Goal: the biaxial strain in the (001) plane where InFePN (Pmm2)'s Fermi velocity comes to 3.52 ×10⁵ m/s, within 0.03 ×10⁵ m/s. Calculations are done with PBEsol in GPAW 26.7.0. The choice of setting is limited to -1.5, 0, +1.5 and +3 %.

We begin at 0 % and get 3.71 ×10⁵ m/s. The value is above the target. The direction is not yet known. A second run at +3 % gives 3.30 ×10⁵ m/s.

Draw a straight line through the last two results. It meets the target near +1.4 %. So the next run is at +1.5 %, which gives 3.51 ×10⁵ m/s. This is within the tolerance. The search ends.